**Change in volume per atom of HfBrN (Pmmn) as a function of pressure**

We search for the pressure that brings the change in volume per atom of HfBrN (Pmmn) to −11.05 % within 0.40 %, using PBE+D3(BJ) in GPAW. The available runs cover 2, 4, 6 and 8 GPa and no settings in between.

The first run, at 4 GPa, gives −8.35 %. That lies above the target. One run cannot show which way to move, so the next run goes to 8 GPa and gives −12.98 %. The linear estimate from the last two runs puts the target near 6.3 GPa. We run the closest setting, 6 GPa, and get −10.87 %. That result meets the tolerance, and the search ends after three runs.